This study searches 11 crystals of three elements for a minimum direct gap of 1.6 eV within 0.1 eV. Each candidate is evaluated in turn with PBEsol+U as implemented in VASP. The calculations employ structures relaxed in advance with r2SCAN. The mean atomic mass, already known for every candidate, is listed below.

<table>
<tr><th>candidate</th><th>mean atomic mass (u)</th></tr>
<tr><td>ZnCdO2 (Pmn2_1)</td><td>52.45</td></tr>
<tr><td>PbTiO3 (Amm2)</td><td>60.61</td></tr>
<tr><td>CuPN2 (I-42d)</td><td>30.63</td></tr>
<tr><td>Mg2SeS (R3m)</td><td>39.91</td></tr>
<tr><td>CuSbF4 (R-3m)</td><td>43.55</td></tr>
<tr><td>SiPbO3 (Amm2)</td><td>56.66</td></tr>
<tr><td>CdZnS2 (Pmn2_1)</td><td>60.48</td></tr>
<tr><td>CsCuO (I4/mmm)</td><td>70.82</td></tr>
<tr><td>HfSn3O8 (C222)</td><td>55.22</td></tr>
<tr><td>CaTiO3 (I4/mcm)</td><td>27.19</td></tr>
<tr><td>ZrTi3O8 (P2/m)</td><td>30.23</td></tr>
</table>

Earlier results for crystals of three elements indicate that those with a higher mean atomic mass mostly have a smaller minimum direct gap, and this trend guides the choice of candidates.

The search starts with HfSn3O8, yielding 2.5 eV.

With the value too high, a higher mean atomic mass is sought, and CsCuO (70.82 u) is selected. It returns 1.6 eV.

The target is reproduced within the tolerance, and this crystal is accordingly selected.